For WMoTeS3 (single layer), the share of S replaced by Se is sought at which the lattice parameter b equals 5.6671 Å within a tolerance of 0.0200 Å. The calculations use PBE in GPAW. At settings other than 0, 33.3, 66.7 and 100 %, no runs could be done.

The search begins at 33.3 %, where the result is 5.7124 Å. The result exceeds the target, and one run alone does not show which way the setting should change. A second run at 0 % gives 5.6311 Å. Between the adjacent settings 0 % and 33.3 % the result passes the target of 5.6671 Å without either value lying within the tolerance. The nearest result is that of 0 %, 5.6311 Å. Interpolating linearly, the target would be reached at about 15 %.